Finding the biaxial strain in the (0001) plane at which Sn2Se3S (P-3m1) reaches a target strain normal to the plane

The aim is the biaxial strain in the (0001) plane that brings the strain normal to the plane of Sn2Se3S (P-3m1) to 1.5 %, within 0.3 %. Calculations with PBE+D3(BJ) in VASP answer this. Runs exist for -3, -1.5, +1.5 and +3 % and for no other setting.

The first run, at +1.5 %, gives -1.7 %. The result is too low. It is known that a crystal that is stretched in a plane usually gets thinner across it, which points to -3 %. The run at -3 % gives 2.8 %. A straight line through the last two runs reaches the target at about -1.7 %. The nearest available setting, -1.5 %, gives 1.5 %. This lies within tolerance, so the search stops after three runs.